Finding the right biaxial strain in the (0001) plane for a chosen mean nearest-neighbour distance in MgZn4O5 (P3m1)

For MgZn4O5 (P3m1), the aim is a mean nearest-neighbour distance of 1.976 Å, within 0.001 Å. The question is what biaxial strain in the (0001) plane gets there, and PBEsol calculations in VASP answer it. Here the choice is restricted: a run can be set up at -1, -0.5, 0, +0.5 and +1 %, but nowhere else.

The first run, at 0 %, gives 1.973 Å. The result so far is too low, and physics points the way: stretching a crystal usually moves its atoms apart. Moving accordingly to +1 % gives 1.980 Å.

Going by a straight line through the last two runs, the target should be near +0.43 %. The nearest setting, +0.5 %, produces 1.976 Å. With that, the target of 1.976 Å is met within the tolerance after three runs.